At which pressure does the lattice parameter a of LaMnSbO (P4/nmm) reach 4.218 Å, within 0.004 Å? r2SCAN calculations in the unnamed code are used to find out. The accessible settings are limited to 0, 2, 4 and 6 GPa.

We start at 0 GPa and obtain 4.246 Å. Because pressure usually shortens the lattice parameters, a value that is too high points to 4 GPa as the next setting. That run gives 4.192 Å. By a linear estimate, the target lies at about 2.1 GPa. The next run uses 2 GPa, the nearest available, and gives 4.217 Å. That matches the target of 4.218 Å within the tolerance, and the search stops here.